Among 9 crystals of space group Pa-3, I searched for one with a maximum zone-centre phonon frequency without LO shift of 863.1 cm⁻¹, to within 30.0 cm⁻¹, calculating candidates one by one with PET-MAD-S 1.6 in UPET 0.3.1.

The mean atomic mass is already known for every candidate and is listed below.

```
candidate  mean atomic mass (u)
PdSe2                        88
CdO2                         48
HgO2                         78
PtP2                         86
PtAs2                       115
AuSb2                       147
ZnS2                         43
ZnO2                         32
CdS2                         59
```

The choice is guided by earlier results for crystals of space group Pa-3, where a higher mean atomic mass has mostly come with a lower maximum zone-centre phonon frequency without LO shift.

I start with PtP2, which gives 458.8 cm⁻¹.

Too low, so I move to a lower mean atomic mass and pick ZnO2 (32 u). The result is 880.5 cm⁻¹.

So this is the one, found after two runs.